Search for the biaxial strain in the (001) plane that brings the in-plane stress of LiF (rock salt) to 1.14 GPa, within 0.20 GPa, using PET-MAD-S 1.6 calculations in UPET 0.3.1. The available settings are -1.6, -0.8, +0.8 and +1.6 %. No runs are possible between or beyond them.

First run at -0.8 %: -1.17 GPa. As the value is too low and more stretching needs more tensile stress, the search moves to +1.6 %. This gives 1.97 GPa. The last two runs, joined by a straight line, meet the target at roughly +0.97 %. Using +0.8 %, the nearest available, gives 1.03 GPa. Inside the tolerance, so search finished. Total: three runs.